For Ni8Si3Ge (Pm), we search for the share of Ni replaced by Pt that gives a volume per atom of 15.4 Å³ within 0.2 Å³, calculating each setting with PET-OMat-S in UPET. Keep in mind that calculations are available only at 0, 12.5, 62.5, 75 and 100 %, so the answer has to be one of these settings.

At 12.5 %, the first calculation yields 11.8 Å³.

The result falls short of the target. A second point is needed to see the trend, and at 0 % we find 11.2 Å³.

The direction was wrong. On the other side, at 62.5 %, we find 14.2 Å³.

We moved in the right direction but fell short, so the next run is at 100 %, further on. It gives 15.3 Å³.

That is within the tolerance, which ends the search after four runs.